At which share of Ta replaced by W does the transverse speed of sound of TaB2 (P6/mmm) reach 3.3 km/s, within 0.1 km/s? Calculations with MACE-MPA-0 in MACE answer this question. Calculations can only be run at 0, 33.3, 66.7 and 100 %.

A first run at 0 % results in 4.3 km/s. A value that is too high, from a first run at an extreme setting, leaves settings on one side only. Next in line was 66.7 %, which gave 3.5 km/s. Moving further in the same direction, to 100 %, yields 3.3 km/s. This lies within the tolerance, and the search ends here.

Below, the runs appear in the sequence in which they were carried out.

| share replaced (%) | transverse speed of sound (km/s) |
|---|---|
| 0 | 4.3 |
| 66.7 | 3.5 |
| 100 | 3.3 |